**Pressure as a route to a target lattice parameter a in Ga2InB3N6 (P3m1)**

Task: find the pressure that gives Ga2InB3N6 (P3m1) a lattice parameter a of 2.927 Å, within 0.001 Å. The answer comes from PET-MAD-S 1.6 calculations done in UPET. The available settings are 0, 1.5, 3 and 4.5 GPa, and no others can be run.

Starting at 0 GPa, the calculation gives 2.943 Å. The current result is too high, and pressure usually shortens the lattice parameters. The search therefore continues with 1.5 GPa, which gives 2.935 Å. A straight line through the last two points crosses the target at about 3.0 GPa. Of the available settings, 3 GPa is nearest. It gives 2.927 Å. This is within the tolerance, and the search ends after three runs.

For reference, the runs described so far are listed below in their original order.

| pressure (GPa) | a (Å) |
|---|---|
| 0 | 2.943 |
| 1.5 | 2.935 |
| 3 | 2.927 |